Which of 9 antimony vacancies in crystals that contain selenium has a defect formation energy of 1.29 eV, within 0.04 eV? We calculate the defect formation energy with PET-OMAD-S in UPET, one candidate at a time.

Here is the outward shift of the neighbours for each candidate, taken from earlier calculations.

| candidate | crystal structure | defect | mean outward shift of neighbours (Å) |
|---|---|---|---|
| BiSb3Te5Se | – | Sb vacancy (site 2 of 3), sheet, cell of 19 atoms | 0.05 |
| GeSb2Te2Se2 | – | Sb vacancy (next to 6 Te), sheet, cell of 27 atoms | -0.23 |
| LiSbSe2 | R-3m | Sb vacancy, cell of 27 atoms | 0.19 |
| Sb4Te3Se3 | Cm | Sb vacancy (site 3 of 4), cell of 29 atoms | -0.04 |
| CsSb2Se4 | P-1 | Sb vacancy (5-fold site), cell of 27 atoms | -0.19 |
| Sb2TeSe2 | – | Sb vacancy (next to 3 Se and 3 Te), sheet, cell of 34 atoms | -0.13 |
| Ge2Sb4Te5Se3 | – | Sb vacancy (site 2 of 4), sheet, cell of 27 atoms | -0.21 |
| BiSbTeSe2 | – | Sb vacancy, sheet, cell of 19 atoms | -0.06 |
| Sb4Te5Se | – | Sb vacancy (next to 2 Se and 4 Te), sheet, cell of 19 atoms | -0.49 |

In antimony vacancies in crystals that contain selenium, outward shift of the neighbours and defect formation energy mostly rise together: a larger outward shift of the neighbours goes with a higher defect formation energy. Earlier results show this, and we use it here.

We start with the Sb vacancy in BiSbTeSe2. The result is 2.32 eV. Since the result is too high, we choose a crystal with a smaller outward shift of the neighbours. This is the Sb vacancy in Sb4Te5Se, at -0.49 Å. Its result is 1.28 eV. So the search ends with this crystal, close enough to 1.29 eV.